Among 12 crystals that contain tantalum, we looked for a density of 11.24 g/cm³ to within 0.30 g/cm³, calculating one candidate at a time with PET-MAD-S 1.6 in UPET. The mean atomic mass was already known for every candidate and is listed below.

| candidate | mean atomic mass (u) |
|---|---|
| TaNbTeC (Imm2) | 103 |
| TaV2Si3C6 (P3m1) | 37 |
| TiTa5Al2C4 (P3m1) | 88 |
| Hf4TaN5 (I4/mmm) | 96 |
| Zr2HfTaSi4 (Pmmm) | 82 |
| TaSnC2 (P6_3mc) | 81 |
| TaNb5N6 (Cm) | 61 |
| TiTa2VSi8 (Cm) | 57 |
| TiTaNb5N7 (I4mm) | 57 |
| Zr3TaSi3Ge (Pm) | 76 |
| Hf2Ta3C5 (Immm) | 96 |
| SrTaO3 (cubic perovskite) | 63 |

We used a trend from earlier results for crystals that contain tantalum: those with a higher mean atomic mass mostly have a higher density.

First calculated was Hf4TaN5, with a density of 14.01 g/cm³. The value was above the target. We moved to a lower mean atomic mass and took Zr3TaSi3Ge (76 u), which gave 7.38 g/cm³. The last two results, on a straight line, pointed to a mean atomic mass of about 88 u. Among those left, TiTa5Al2C4 (88 u) was nearest. Its result was 11.13 g/cm³. That matched the target of 11.24 g/cm³, and no further crystals were checked.